Among 10 crystals of space group P4/mmm, one with a shear modulus of 25.85 GPa is sought. The tolerance is 3.00 GPa. Calculations run one by one with VASP 6.6.1 and r2SCAN. Earlier calculations give the mean nearest-neighbour distance of each candidate. The table lists these values.

| candidate | mean nearest-neighbour distance (Å) |
|---|---|
| NaLaAsI | 3.0749 |
| GeSnSe2 | 2.9143 |
| SrCa2AsBr3 | 3.0080 |
| GeSnS2 | 2.8089 |
| Ga2CoIr | 2.5671 |
| Ba2TaAlO6 | 2.1341 |
| KLaZr2O6 | 2.2261 |
| Ca6SiGeO2 | 2.5499 |
| YBi2ClO4 | 2.3921 |
| GeSnTe2 | 3.0914 |

This search draws on earlier results for crystals of space group P4/mmm. In those, the shear modulus was mostly lower when the mean nearest-neighbour distance was larger. The next candidate is chosen accordingly.

First, GeSnSe2 is calculated. It gives 37.63 GPa. This is above the target. The next candidate should have a larger mean nearest-neighbour distance. The choice is NaLaAsI (3.0749 Å), which gives 25.75 GPa. This crystal is the one that was looked for.